### Screening of films with (11-20) faces for a chosen ionisation energy

This search looks through 10 films with (11-20) faces for an ionisation energy of 5.7 eV, within 0.1 eV. I ran HSE06@PBE calculations in GPAW for one candidate after another. Before these calculations, I relaxed all structures with PBEsol. The table below gives the band gap of each candidate, taken from earlier calculations.

| candidate | crystal structure | film | band gap (eV) |
|---|---|---|---|
| Zn2SeS(11-20) | R3m | 7.8 Å | 3.275 |
| Ca2SbBr(11-20) | P-6m2 | 7.9 Å | 1.818 |
| Cd4BiPCl2(11-20) | – | 9 Å, Bi at the surface | 1.352 |
| LiAlO2(11-20) | R-3m | 5.6 Å | 5.136 |
| CdTe(11-20) | wurtzite | 13.8 Å | 2.074 |
| Si(11-20) | P6_3/mmc | 5.7 Å, H-capped | 2.891 |
| LiAlS2(11-20) | P3m1 | 5.6 Å | 3.995 |
| CdHgS2(11-20) | P3m1 | 4.2 Å | 2.782 |
| GaAlAs2(11-20) | R3m | 12.1 Å | 1.550 |
| Mg5Zn5Te4Se6(11-20) | – | 10 Å, Te at the surface | 3.146 |

Earlier results for films with (11-20) faces link the two properties: a larger band gap mostly means a higher ionisation energy. I pick the candidate accordingly.

I began with CdHgS2(11-20), whose ionisation energy I calculated as 6.5 eV. To bring the value down, I picked Ca2SbBr(11-20), with a smaller band gap (1.818 eV), and got 4.2 eV. From a straight line through the last two results, the target lies at a band gap of about 2.447 eV. The run for CdTe(11-20), the nearest remaining candidate at 2.074 eV, gave 5.7 eV. This is the crystal the search was meant to find, and no further candidates need checking.